Question: which pressure gives NaYAg5Ir5 (Cmm2) a lattice parameter a of 5.3462 Å, within 0.0080 Å? It is answered by runs with MACE-MPA-0 in MACE 0.3.16. At settings other than 0, 3, 6, 9 and 12 GPa, no runs are possible.

To begin, 0 GPa is tried, giving 5.4272 Å. Known from physics: pressure usually shortens the lattice parameters. With the current value too high, the search moves to 6 GPa and obtains 5.3418 Å. Here the result meets the target of 5.3462 Å within the tolerance, and the search is finished.